Which pressure brings the density of CdS (zinc blende) to 5.190 g/cm³, within 0.030 g/cm³? r2SCAN+D3(BJ) calculations in GPAW are made at several settings to find out. The available settings are limited to 0, 2, 4, 6 and 8 GPa.

The run at 8 GPa comes first and gives 5.314 g/cm³. So far the value was too high. The next setting, 4 GPa, lies on the side indicated by the fact that pressure raises the density. Its result was 5.081 g/cm³. A linear estimate from the last two results puts the target near 5.9 GPa. The closest setting is 6 GPa, which gives 5.202 g/cm³. This is within the tolerance. The search ends after three runs.